# Finding the biaxial strain in the (110) plane that gives GaSb (zinc blende) the wanted density

My target is a density of 5.526 g/cm³ for GaSb (zinc blende), with a tolerance of 0.009 g/cm³. I vary the biaxial strain in the (110) plane and calculate each setting with PBEsol in Quantum ESPRESSO 7.5. I can only run calculations at the following settings: -0.75, 0, +0.75 and +1.5 %.

I started at 0 %, which gives 5.581 g/cm³. The value so far was too high. Since stretching a crystal usually lowers its density, I moved to +0.75 %, on the side this points to, and obtained 5.521 g/cm³. This meets the target within the tolerance, so I concluded the search after two runs.